## Identifying a crystal with a target formation energy among crystals of four elements

Which of 11 crystals of four elements has a formation energy of -3.6250 eV/atom, within 0.1000 eV/atom? We calculated the formation energy with WC in SIESTA 5.4.2, one candidate at a time. The following table gives the mean nearest-neighbour distance of the candidates, taken from earlier calculations.

| candidate | mean nearest-neighbour distance (Å) |
|---|---|
| BaHfO2F2 (R3m) | 2.19 |
| Al3GaFeNi3 (P4mm) | 2.48 |
| Sr3TiNb2O9 (P-3m1) | 2.15 |
| Zr2HfTiO8 (I-4) | 1.98 |
| ZnHgTeSe (P3m1) | 2.57 |
| Ca2LiRuO6 (I4/m) | 2.00 |
| Cs4NiPdSb4 (C2/m) | 2.96 |
| Li2CrCoP2 (P-4m2) | 2.38 |
| Ga2InBiAs2 (P3m1) | 2.59 |
| In2NiAg2Au (P3m1) | 2.73 |
| SnGeSiC (R3m) | 2.11 |

For crystals of four elements, earlier results indicate that the formation energy is mostly higher where the mean nearest-neighbour distance is larger. The search made use of this relation. For Al3GaFeNi3, the first candidate, the calculation yields -0.4992 eV/atom. As the result exceeds the target, we turned to a crystal with a smaller mean nearest-neighbour distance, namely Zr2HfTiO8 (1.98 Å), which yields -3.5335 eV/atom. This agrees with the target of -3.6250 eV/atom within the tolerance, so this crystal is the one sought, identified after two runs.